## Which biaxial strain in the (0001) plane gives the target minimum direct gap for BN (P6_3/mmc)

I wanted to find the biaxial strain in the (0001) plane at which BN (P6_3/mmc) had a minimum direct gap of 5.46 eV, to within 0.02 eV, and ran G0W0@PBE calculations in VASP to find it. The structures were not relaxed in these runs, as that had already been done with rev-vdW-DF2. The calculations could only be run at -4.5, -3, -1.5 and 0 %.

The first run, at 0 %, gave 5.15 eV.

The result from the first run, made at an end setting, was too low. Because no setting existed past that end, the search could only continue in one direction, and -1.5 % gave 5.31 eV.

The last two runs, joined by a straight line, pointed to about -2.9 %. The closest setting I could use was -3 %, and it gave 5.46 eV.

Since that was close enough to 5.46 eV, no further runs were needed.